A wanted transverse strain for ZrInCdNi2 (Cmmm): finding the right strain along [001] under uniaxial stress

For ZrInCdNi2 (Cmmm), a transverse strain of 0.43 % is wanted, with a tolerance of 0.04 %. The strain along [001] under uniaxial stress is changed from run to run, and the transverse strain is calculated each time with PBEsol in the unnamed code. Runs are restricted to a fixed set of settings, namely -1, -0.5, +0.5 and +1 %.

The first run is made at +0.5 %, and a value of -0.19 % is obtained. So far the result is too low. It is known that a crystal that is stretched in one direction usually shrinks across it. Accordingly, -1 % is tried next, and 0.45 % is obtained. With 0.45 % at -1 %, the target of 0.43 % is met, after two runs in total. By interpolation between the runs, a value of exactly 0.43 % is expected at about -0.953 %.